Matching a target density among crystals of three elements

The task is to find, among 16 crystals of three elements, one with a density of 4.887 g/cm³ ± 0.200 g/cm³. Candidates are calculated one by one with PBE in VASP.

The mean atomic mass of each candidate is listed below. These values are already known.

| candidate | mean atomic mass (u) |
|---|---|
| MgFe3O (Pm-3m) | 41.6 |
| CdBiO4 (P6/mmm) | 64.2 |
| Nd3Si2I (P-62m) | 102.6 |
| Mg4CdS3 (P-3m1) | 38.2 |
| Ca2Sn2N (Pm) | 66.3 |
| TaNbSb3 (cubic perovskite) | 127.8 |
| CaZrN (P4/mmm) | 48.4 |
| PrIrH2 (P6/mmm) | 83.8 |
| LiMg2Sn2 (C2/m) | 58.6 |
| Mg2CdTe3 (P3m1) | 90.6 |
| NaAl2O3 (Cm) | 20.8 |
| SrNbB2 (P-6m2) | 50.5 |
| MgBe2S3 (P-3m1) | 23.1 |
| AlB2H2 (Immm) | 10.1 |
| Ca3AsP (Pm-3m) | 45.2 |
| MgGa2O2 (P-3m1) | 39.1 |

Among crystals of three elements, those with a higher mean atomic mass mostly have a higher density. Earlier results show this. The search uses it. First comes MgFe3O, with a density of 3.845 g/cm³. That is too low. The next candidate has a higher mean atomic mass. It is SrNbB2, at 50.5 u, and it gives 4.148 g/cm³. The linear estimate from the last two results is a mean atomic mass of about 72.2 u. Among the remaining candidates, Ca2Sn2N is nearest, with 66.3 u. The result is 4.676 g/cm³. This is below the target. A candidate with a higher mean atomic mass is needed, and PrIrH2 (83.8 u) is chosen. It gives 9.543 g/cm³. After four runs, the search stops here. The wanted crystal should have a mean atomic mass from 66.3 u to 83.8 u. This follows from the results so far and the search rule. No remaining candidate lies in that window. The closest result was for Ca2Sn2N, with 4.676 g/cm³.